## Controlling the density of WMoSeS3 (P3m1) by strain along [1-100] under uniaxial stress

At what strain along [1-100] under uniaxial stress does the density of WMoSeS3 (P3m1) reach 6.89 g/cm³ within 0.01 g/cm³? Runs with PET-OMat-S+D3(BJ) in UPET settle this. Calculations are available only at -3, -1.5, 0, +1.5 and +3 %, so the answer must be chosen from these settings.

A first calculation at 0 % yields 6.95 g/cm³.

The value so far is too high. Since stretching a crystal usually lowers its density, the next run uses +1.5 %, which gives 6.89 g/cm³. The target is reached at +1.5 %, where the value is 6.89 g/cm³. In all, two runs were needed.